# Data for crystals that contain hafnium: locating a given elastic constant C12

Among 13 crystals that contain hafnium, one with an elastic constant C12 of 123.7 GPa is wanted, to within 6.0 GPa. The elastic constant C12 is obtained for each candidate in turn with PET-OMat-S, using UPET 0.3.1. Previous calculations give the mean nearest-neighbour distance for each of the candidates. These values are set out in the table that follows.

```
candidate           mean nearest-neighbour distance (Å)
HfVCu2O4 (P4/mmm)                                 2.182
Hf4TiNbN6 (P3m1)                                  2.228
HfCrW2N2 (P4mm)                                   2.138
HfVMoC2 (R3m)                                     2.133
CaHfCu10 (P6/mmm)                                 2.540
Hf4Sn2CN (P-3m1)                                  2.462
ZrHfAl4C5 (R3m)                                   2.090
HfNiO3 (R-3)                                      2.042
Hf3Nb3CN5 (P4mm)                                  2.208
Hf2NiRuSi2 (R-3m)                                 2.519
Hf2SiC (R-3m)                                     2.414
Ba2ZrHfO6 (P4/mmm)                                2.278
Hf2TiMoN4 (I4/mmm)                                2.176
```

Previous work on crystals that contain hafnium shows that a larger mean nearest-neighbour distance usually goes with a lower elastic constant C12. Within crystals that contain hafnium, this serves as a guide when choosing which candidate to calculate.

For HfVMoC2, the first candidate, the elastic constant C12 comes out at 109.5 GPa.

The result is below the target, which points to a crystal with a smaller mean nearest-neighbour distance. ZrHfAl4C5, whose mean nearest-neighbour distance is 2.090 Å, gives 121.0 GPa.

Being within the tolerance, this crystal satisfies the search, and no further candidates are examined.